Which of these 15 crystals of space group Cm has a longitudinal speed of sound of 4.425 km/s, within 0.200 km/s? To find out, I calculate the longitudinal speed of sound for one candidate at a time with MACE-MPA-0 in MACE 0.3.16. We already have the volume per atom of each candidate from earlier calculations. I have listed them here:

```
candidate      volume per atom (Å³)
AlGa4Sb2As3                    25.9
Cs4Si2As3P                     35.0
AlB5As2P4                      13.5
Al8In2Sb4AsP5                  25.2
MgZnCd2O4                      14.6
AlGaS3                         19.6
GeSn3C2                        20.0
MgCd4Te4S                      34.0
Y2HfSiO7                       14.9
GaIn2AsP2                      25.6
Zr4Hf2C3N3                     12.4
VCoNiRuSi8                     14.1
Si11Ge                         20.8
Al4GaAsP4                      21.2
MnHgS2                         24.7
```

For crystals of space group Cm, earlier results suggest that the volume per atom and the longitudinal speed of sound mostly move in opposite directions: a larger volume per atom tends to mean a lower longitudinal speed of sound. I chose the candidates with this in mind.

First came Cs4Si2As3P. Its longitudinal speed of sound came out at 2.925 km/s. Since the result is below the target, I moved to a smaller volume per atom and took AlGa4Sb2As3 (25.9 Å³), which gave 4.323 km/s. That matches the target of 4.425 km/s within the tolerance, so this is the crystal I was looking for. It took two runs to find it.